Among 12 sheets that contain selenium, the goal is a band gap of 1.5 eV, within 0.1 eV. Candidates are calculated individually with HSE06+D3 using VASP 6.6.1. Earlier calculations give the mean nearest-neighbour distance for every candidate, listed below.

| candidate | form | mean nearest-neighbour distance (Å) |
|---|---|---|
| AlIn2Se3 | single layer | 2.49 |
| Mg2Al2Se5 | 2 layers | 2.45 |
| AsSe2 | single layer | 2.36 |
| Al2Se5 | 4 layers | 2.40 |
| HfSe2 | single layer | 2.66 |
| Mo4Se7S | 2 layers | 2.46 |
| MgPSe3 | 2 layers | 2.29 |
| Mo2SeS3 | 2 layers | 2.40 |
| SbSe2 | 2 layers | 2.49 |
| In2TeSe | single layer | 2.74 |
| Sb2Te2Se | single layer | 2.90 |
| Hf2TiSe4S2 | 2 layers | 2.55 |

To choose the next candidate, it helps that for sheets that contain selenium a larger mean nearest-neighbour distance has mostly gone with a smaller band gap in earlier results.

1. The first candidate, Al2Se5, gives 2.2 eV.
2. This is too high. Going to a larger mean nearest-neighbour distance leads to Hf2TiSe4S2, at 2.55 Å, which gives 0.9 eV.
3. This is too low. Going to a smaller mean nearest-neighbour distance leads to Mg2Al2Se5, at 2.45 Å, which gives 2.2 eV.
4. The value is above the target. A crystal with a larger mean nearest-neighbour distance is needed, so I took SbSe2 (mean nearest-neighbour distance of 2.49 Å), and it gives 1.5 eV.

So SbSe2 is the answer, with 1.5 eV. In total this needed four runs.